# Biaxial strain in the (11-20) plane required for a specified mean nearest-neighbour distance in AlGaBAs3 (P3m1)

At which biaxial strain in the (11-20) plane does the mean nearest-neighbour distance of AlGaBAs3 (P3m1) come to 2.283 Å, within 0.001 Å? Calculations with LDA in SIESTA answer this. Calculations can be carried out for 0, +1, +2 and +3 % only, and at no other setting.

Starting at 0 %, the calculation gives 2.260 Å.

Stretching a crystal usually moves its atoms apart. With the value too low, this points to +1 % as the next setting. Result: 2.267 Å.

From a straight line through the two latest results, the target falls at roughly +3.3 %. The closest available setting is +3 %. It yields 2.283 Å.

This is within tolerance of the target, and the search ends.